We screen 13 crystals that contain magnesium for a formation energy of −2.537 eV/atom, allowing 0.100 eV/atom, with sequential RPBE calculations in SIESTA 5.4.2. We list the volume per atom of all candidates, taken from earlier calculations, in the table below.

```
candidate          volume per atom (Å³)
Mg3ZnO4 (Cmmm)                    10.17
Mg2ZrTiO6 (Amm2)                  14.42
Mg2SiO4 (spinel)                   9.97
MgCd3 (P-6m2)                     23.14
MgCd3Se2S2 (P3m1)                 28.05
Mg2HgSe3 (P-3m1)                  23.07
Mg2HgS3 (P6_3mc)                  25.26
Mg2CdPb (Pmm2)                    25.35
MgZnO2 (P3m1)                     12.78
MgZnCd2O4 (Pm)                    14.79
Mg2Zn3Cd2O7 (R3m)                 13.97
MgAlHC (P4/mmm)                   10.34
MgIn2S4 (spinel)                  24.13
```

We select candidates using earlier results for crystals that contain magnesium, in which a larger volume per atom mostly accompanies a higher formation energy. For MgZnO2, the first candidate, the calculation gives −1.980 eV/atom. This is too high, so we turn to a crystal with a smaller volume per atom: Mg2SiO4, with a volume per atom of 9.97 Å³, gives −2.558 eV/atom. The value matches the target of −2.537 eV/atom within the tolerance, so this crystal ends the search after two runs.